Aim: among 10 crystals of space group I4mm that contain oxygen, find one with a lattice parameter a of 5.66 Å, within 0.07 Å. Candidates are calculated one by one with PBE+D3(BJ) in VASP.

Each candidate's mean atomic mass is already available:

| candidate | mean atomic mass (u) |
|---|---|
| Ca3TaBiO7 | 51.85 |
| ZnSn3O4 | 60.69 |
| ZnPb3O4 | 93.87 |
| Mg2SnPbO4 | 54.81 |
| LaY3I4O4 | 81.44 |
| CuSnO2 | 53.56 |
| Sn3PbO4 | 78.42 |
| YBiTeO2 | 91.50 |
| ZnSn7O8 | 64.02 |
| ZnCdSn2O4 | 59.90 |

Guide for the search: in crystals of space group I4mm that contain oxygen, earlier results pair a higher mean atomic mass mostly with a larger lattice parameter a.

For CuSnO2, calculated first, the result is 3.84 Å. Being below the target, this result points to a crystal with a higher mean atomic mass. YBiTeO2, whose mean atomic mass is 91.50 u, gives 3.94 Å. A higher mean atomic mass should raise the result. Candidate ZnPb3O4 (93.87 u) gives 5.70 Å. The target was 5.66 Å, and this crystal meets it. Search stopped after three runs.